# Finding the share of Se replaced by Te at which CdSe (zinc blende) reaches a target density

Target: a density of 5.44 g/cm³ for CdSe (zinc blende), with a tolerance of 0.01 g/cm³. We vary the share of Se replaced by Te and calculate each case with PBE in GPAW. The settings we can actually compute are 0, 25, 50, 75 and 100 %, and no others.

We start at 0 % and get 5.38 g/cm³. The first run used a setting at the end of the range. Its result was too low. Only settings on one side remain. The next run uses 50 %. It gives 5.49 g/cm³. The linear estimate from the last two runs is about 27 %. The nearest setting we can use is 25 %: 5.44 g/cm³. That is inside the tolerance. No further runs are needed.